The aim is to find the pressure at which CO2 (Pbcn) has a minimum direct gap of 9.930 eV (tolerance 0.040 eV). Calculations were run with mTASK in VASP. The calculations use structures previously relaxed with a different method, HSE06+D3. The available settings are limited to 0, 2, 4 and 8 GPa.

A first calculation at 0 GPa returns 10.250 eV. The first run used a setting at one end of the available range, and its value was too high. Only settings on one side therefore remain, and the next is 2 GPa, which gives 9.952 eV. That lies close enough to 9.930 eV, and the search stops after two runs.